This section describes a search among 13 crystals of three elements for a volume per atom of 24.80 Å³, with a tolerance of 0.90 Å³. Calculations are performed with AM05 in VASP, one candidate at a time.

For all candidates, the mean atomic mass is available in advance, as listed below.

<table>
<tr><th>candidate</th><th>structure</th><th>mean atomic mass (u)</th></tr>
<tr><td>AlInSe2</td><td>Pmn2_1</td><td>74.94</td></tr>
<tr><td>Ta3VSe10</td><td>Amm2</td><td>98.82</td></tr>
<tr><td>Nb2CS</td><td>P6_3/mmc</td><td>57.47</td></tr>
<tr><td>ZnCdSe2</td><td>R3m</td><td>83.93</td></tr>
<tr><td>Mg3CdO4</td><td>Pm-3m</td><td>31.17</td></tr>
<tr><td>Ga2TeS</td><td>P4/mmm</td><td>74.78</td></tr>
<tr><td>PbBi2Te4</td><td>I-4m2</td><td>162.22</td></tr>
<tr><td>HgCdTe2</td><td>P-4m2</td><td>142.05</td></tr>
<tr><td>Nb6GaPt</td><td>Pm-3</td><td>102.78</td></tr>
<tr><td>SrSiP</td><td>R3</td><td>48.89</td></tr>
<tr><td>TiGeO4</td><td>I-4m2</td><td>30.75</td></tr>
<tr><td>Cs2HfCl6</td><td>Fm-3m</td><td>73.00</td></tr>
<tr><td>AgInTe2</td><td>P-4m2</td><td>119.47</td></tr>
</table>

Candidates are selected using a trend found in earlier results for crystals of three elements: those with a higher mean atomic mass mostly have a larger volume per atom. For TiGeO4, the first candidate, the calculated volume per atom is 11.21 Å³. A higher mean atomic mass is sought in the next candidate because the last result lies below the target. This leads to ZnCdSe2, with 83.93 u, which gives 25.54 Å³. This crystal is therefore accepted as the one looked for, and the search is concluded.